Searching crystals that contain germanium for a target mean nearest-neighbour distance

Using PBE in VASP, we calculate the mean nearest-neighbour distance of 9 crystals that contain germanium one by one until one reaches 2.3943 Å, within 0.0300 Å. For all candidates the mean atomic mass is known beforehand. The table below gives it.

```
candidate	structure	mean atomic mass (u)
Li4SiGeSe6	Cm	50
GePb8C	Imm2	174
Li4GeS3O	Cmc2_1	24
PdPtGe2	Pmn2_1	112
NiRuSiGe	Pm	65
V3Ge2Sn2C3	P3m1	57
ZnGeSn2O4	Cm	55
ZrHfGe2	P4/mmm	104
Mn6AlGe	P4/mmm	54
```

Within crystals that contain germanium, the mean nearest-neighbour distance has mostly been larger where the mean atomic mass is higher, according to earlier results. This rule, limited to crystals that contain germanium, steers the choice of candidates.

1. We begin with V3Ge2Sn2C3. Its mean nearest-neighbour distance comes out as 2.1165 Å.
2. The result falls short, and the next choice is ZrHfGe2, whose mean atomic mass of 104 u is higher. It yields 2.7275 Å.
3. A straight line through the last two results puts the target at a mean atomic mass of about 78 u. Of the candidates left, NiRuSiGe comes nearest (65 u), and it gives 2.3851 Å.

This crystal is the one that was looked for, so the search ends here.